Which of the 9 crystals that contain aluminium has a mean nearest-neighbour distance of 1.975 Å? A result within 0.030 Å is accepted, and the mean nearest-neighbour distance is obtained for each candidate separately from PBEsol calculations in the unnamed plane-wave code.

Below, each candidate is listed together with its known mean atomic mass.

| candidate | mean atomic mass (u) |
|---|---|
| Al6AsN5 (Cm) | 25.6 |
| AlSn (P6_3/mmc) | 72.8 |
| AlAu2 (I4/mmm) | 140.3 |
| Zn2AlGa2InO8 (C2/m) | 38.6 |
| Al4SbN3 (Cm) | 34.0 |
| TiTa2AlC2 (P6_3/mmc) | 76.8 |
| Al3Ga2InAs6 (Cm) | 65.4 |
| Al3InAs4 (Pmm2) | 61.9 |
| AlIn4Sb2N3 (Cm) | 77.2 |

Among crystals that contain aluminium, a higher mean atomic mass has mostly been found to go with a larger mean nearest-neighbour distance. The choice of candidates is guided accordingly.

A first calculation is made for AlAu2, giving 2.724 Å. A value above the target calls for a crystal with a lower mean atomic mass. The choice falls on Al3InAs4 (61.9 u), which yields 2.474 Å. The value lies above the target. A candidate with a lower mean atomic mass is therefore needed, and Al4SbN3, with 34.0 u, is calculated, giving 1.972 Å. This crystal is therefore the one sought, and the search is ended.